The question was which of 9 crystals of four elements had a mean nearest-neighbour distance of 2.076 Å, within 0.030 Å. We calculated the mean nearest-neighbour distance one candidate at a time, with r2SCAN in the unnamed plane-wave code.

The mean atomic mass did not need calculating. It was known for all candidates, as follows.

| candidate | structure | mean atomic mass (u) |
|---|---|---|
| SrTa2PbO6 | Fm-3m | 75.27 |
| SrCaZr2O6 | Cmmm | 40.61 |
| Sr2ZrPbO6 | Fm-3m | 56.97 |
| Cs2WBr3Cl3 | R3m | 88.41 |
| AlGa3As3N | P3m1 | 59.37 |
| CsNbWO6 | Imma | 56.18 |
| Na2La2Sn3O10 | I4/mmm | 49.41 |
| NaSrInHg | P4/mmm | 106.50 |
| Ca2TiPbO6 | P4/mmm | 43.12 |

For crystals of four elements, earlier data linked mean atomic mass and mean nearest-neighbour distance. A higher mean atomic mass mostly came with a larger mean nearest-neighbour distance. That guided which candidate we tried. We started with AlGa3As3N. It gave 2.263 Å. Too high. The next candidate needed a lower mean atomic mass. Na2La2Sn3O10 had 49.41 u and gave 2.086 Å. Na2La2Sn3O10 met the target with 2.086 Å. We stopped after two runs.